Candidate by candidate, HSE12s calculations in the unnamed code test 8 crystals that contain carbon for a density within 0.10 g/cm³ of 3.28 g/cm³. We already know the mean atomic mass for all candidates. Here are the values.

```
candidate    structure  mean atomic mass (u)
ScIn3C3       P6_3/mmc                 60.78
ScGa3C3       P6_3/mmc                 41.45
ScAl3C3       P6_3/mmc                 23.13
Si2GeC           P-4m2                 35.20
Si4Ge3C          P-43m                 42.78
Si4GeC3          P-43m                 27.63
ScTl3C3       P6_3/mmc                 99.16
SiC        zinc blende                 20.05
```

Earlier results for crystals that contain carbon show that those with a higher mean atomic mass mostly have a higher density as well. This trend guides the choice of candidates.

First up is ScTl3C3, yielding 9.95 g/cm³.

That is too high, so we pick a crystal with a lower mean atomic mass: ScAl3C3, with 23.13 u. It gives 3.35 g/cm³.

With that, the search finds its crystal and ends.